The volume per atom of Ga6Se7 (P2_1/m) as a function of the pressure

For Ga6Se7 (P2_1/m), the goal is a volume per atom of 18.76 Å³ within 0.10 Å³, and PBEsol calculations in GPAW are used to find the pressure that achieves it. Because the runs could be performed only at 0, 2, 4 and 8 GPa, the search for the wanted value is restricted to these settings.

A first calculation at 4 GPa gives 19.72 Å³.

The value so far was too high. Because pressure lowers the volume per atom, the next run used 8 GPa, which gave 18.74 Å³.

The result falls within the tolerance, which ends the search after two runs.

An interpolation between the runs places an exact value of 18.76 Å³ at roughly 7.92 GPa.